Using GPAW 26.7.0 with PBE, we look for the thickness of a film with (11-20) faces at which the surface energy of BN (wurtzite) comes to 2.092 J/m², to within 0.004 J/m². At settings other than 5.1, 7.7, 10.2 and 12.8 Å, no runs can be done.

At 10.2 Å, the first run gives 2.182 J/m². One point cannot show which way lowers the value, so a second run is made at 12.8 Å: 2.183 J/m². Since the last step moved away from the target, the next run is at 7.7 Å on the other side, giving 2.174 J/m². That step went the right way but not far enough, so 5.1 Å is next. It gives 2.093 J/m². This falls within the tolerance, so the search for 2.092 J/m² ends with four runs.